Aim: among 12 crystals that contain tantalum, find one with a density of states near the Fermi level of 0.561 states/eV per atom, within 0.020 states/eV per atom. Candidates are calculated one by one with HISS in the unnamed code. The crystal structures were relaxed beforehand with r2SCAN.

The table gives the known mean atomic mass of each candidate.

| candidate | structure | mean atomic mass (u) |
|---|---|---|
| Ta2Si3Ge | Amm2 | 86 |
| Ta8Au | I4/mmm | 183 |
| TaWSi2Ge2 | Cmmm | 94 |
| Ta2NbWSi4 | Pmm2 | 94 |
| Zr2TaGe2 | P4/mbm | 102 |
| TaAlCo2 | Heusler | 81 |
| TiTaAl6 | P4/mmm | 49 |
| Ta3W5 | Im-3m | 183 |
| TaNb4Mo5 | P4/mmm | 103 |
| Ta2Nb2VN5 | P-6m2 | 67 |
| TaAu | P4/nmm | 189 |
| TaMoO4 | Cmmm | 57 |

Among crystals that contain tantalum, those with a higher mean atomic mass have mostly had a higher density of states near the Fermi level in earlier results. The choice follows this trend.

First run on Ta2Nb2VN5: 0.027 states/eV per atom. Being below the target, this result points to a crystal with a higher mean atomic mass. Ta8Au, whose mean atomic mass is 183 u, gives 0.551 states/eV per atom. That matches the target within tolerance. The search ends with this crystal.